Which of 9 crystals that contain oxygen has a density of 4.5 g/cm³, within 0.1 g/cm³? The density is calculated for one candidate at a time, with LAK in VASP. The following table gives the known mean atomic mass of each candidate.

```
candidate      structure  mean atomic mass (u)
NbVWMoO10           Pmm2                    42
SnPbBiSbCl2O4         Cm                    79
CaPbO3            I4/mcm                    59
LiAlO2              R-3m                    16
Ba2HfTiO6          Fm-3m                    60
Mg3SnO4            Pm-3m                    32
Sr4MgCdSi4O14        P-4                    34
BaAl2SnO6         P4/mmm                    41
Sr2LuFeO6          Fm-3m                    50
```

The choice was guided by earlier results for crystals that contain oxygen, in which the density is mostly higher where the mean atomic mass is higher.

The calculation for the first candidate, SnPbBiSbCl2O4, yields 6.6 g/cm³. A crystal with a lower mean atomic mass is required, as the last value is too high. Sr2LuFeO6, whose mean atomic mass is 50 u, yields 6.4 g/cm³. With the result too high, Mg3SnO4 is taken next, as its mean atomic mass of 32 u is lower. It gives 4.5 g/cm³. The target of 4.5 g/cm³ is matched within the tolerance by this crystal, and the search was closed after three runs.